Tuning the volume per atom of CuAgSe (Cmcm) by pressure

For CuAgSe (Cmcm), which pressure gives a volume per atom of 14.6 Å³, within 0.2 Å³? Each run is an LDA calculation in VASP. The calculations can be done at 0, 5, 10, 15 and 20 GPa and at no other setting.

The search begins at 0 GPa, with a result of 18.3 Å³.

Because pressure lowers the volume per atom and the current value is too high, the next setting to try is 10 GPa. This yields 14.5 Å³.

That meets the tolerance, and the search stops after two runs.